Here the question is which of 11 films that contain tantalum reaches a surface energy of 0.40 J/m², give or take 0.08 J/m². The surface energy is computed for one candidate at a time, with MACE-MPA-0 in MACE 0.3.16. For each candidate, the mean nearest-neighbour distance is available from earlier calculations:

| candidate | crystal structure | film | mean nearest-neighbour distance (Å) |
|---|---|---|---|
| TaP(11-20) | WC type | 9.9 Å | 2.5059 |
| TiTaO4(010) | Cmmm | 13.6 Å | 1.9775 |
| Ta2NbN3(010) | Amm2 | 5.9 Å | 2.1048 |
| TaFeP(010) | Pnma | 5.3 Å | 2.3239 |
| TiTaNbC3(110) | I4mm | 6.6 Å | 2.1510 |
| LaTaO4(100) | I-4m2 | 6.0 Å | 2.0132 |
| HfTa2O6(11-20) | P-3m1 | 3.6 Å | 1.9631 |
| MgTa2O6(100) | P4_2/mnm | 4.8 Å | 1.8981 |
| LiTaO3(0001) | R-3 | 14.5 Å | 1.9545 |
| TiTaC2(11-20) | R-3m | 6.2 Å | 2.0683 |
| TiTa(110) | CsCl type | 11.6 Å | 2.7638 |

The choice is guided by earlier results for films that contain tantalum, in which a larger mean nearest-neighbour distance mostly goes with a higher surface energy.

The first candidate is LaTaO4(100), and its surface energy comes out as 0.69 J/m².

This is too high, so we move to a crystal with a smaller mean nearest-neighbour distance: LiTaO3(0001), with 1.9545 Å. It gives 0.29 J/m².

A linear estimate from the last two results places the target near a mean nearest-neighbour distance of 1.9706 Å. The nearest remaining candidate is TiTaO4(010) (1.9775 Å), which yields 0.42 J/m².

This crystal therefore meets the target of 0.40 J/m², and the search is complete.